# Determination of the biaxial strain in the (11-20) plane yielding a specified volume per atom for TiVO3 (R3c)

For TiVO3 (R3c), the biaxial strain in the (11-20) plane that brings the volume per atom to 10.58 Å³ within 0.01 Å³ was sought through calculations with PET-OMat-S+D3(BJ) in UPET 0.3.1. The settings available for the runs are limited to -2.4, -1.6, -0.8 and 0 %.

The first run, at 0 %, gave 10.66 Å³. Because stretching a crystal usually gives it more volume, a value that is too high indicates on which side the next setting should lie. Accordingly, -0.8 % was tried, with a result of 10.57 Å³.

This result is within the tolerance, so the search was concluded. Interpolation between the runs places exactly 10.58 Å³ at about -0.711 %.